Which of 9 bismuth-doped crystals comes to a maximum gap near the Fermi level of 1.966 eV, within 0.070 eV, was determined through successive r2SCAN calculations in the unnamed code, one candidate per run. For each candidate, the change in volume per atom had already been calculated. These values are as follows.

\begin{tabular}{lrrr}
\hline
candidate & crystal structure & defect & change in volume (\%) \\
\hline
SiGe & P-6m2 & Bi-doped, +0.8\% biaxial strain in the (0001) plane, cell of 36 atoms & 0.849 \\
Mg2ZnCd2HgTe6 & C2 & Bi-doped, cell of 36 atoms & 2.205 \\
AuSbTe & C2/c & Bi-doped, cell of 36 atoms & -0.991 \\
GeO2 & P3\_121 & Bi-doped, cell of 27 atoms & 5.343 \\
Ga2TeS2 & I4\_1md & Bi-doped, cell of 40 atoms & 0.126 \\
Mg2GeO4 & spinel & Bi-doped, cell of 56 atoms & 2.900 \\
TaCu3Te4 & P-43m & Bi-doped, cell of 32 atoms & 0.096 \\
ZnInAsTe & R3m & Bi-doped, cell of 28 atoms & 0.312 \\
SiGe6 & R-3m & Bi-doped, cell of 42 atoms & 2.372 \\
\hline
\end{tabular}

For bismuth-doped crystals, earlier calculations indicate that the maximum gap near the Fermi level is mostly larger where the change in volume per atom is larger. The search made use of this. Starting with Bi-doped ZnInAsTe, the calculation gives a maximum gap near the Fermi level of 0.365 eV. Too low a value calls for a larger change in volume per atom, so Bi-doped GeO2, with 5.343 %, follows and gives 2.233 eV. This is too high, so a crystal with a smaller change in volume per atom is taken next: Bi-doped Mg2GeO4, with a change in volume per atom of 2.900 %. It gives 1.995 eV. Its result meets the target of 1.966 eV within the tolerance, which identifies it as the crystal sought.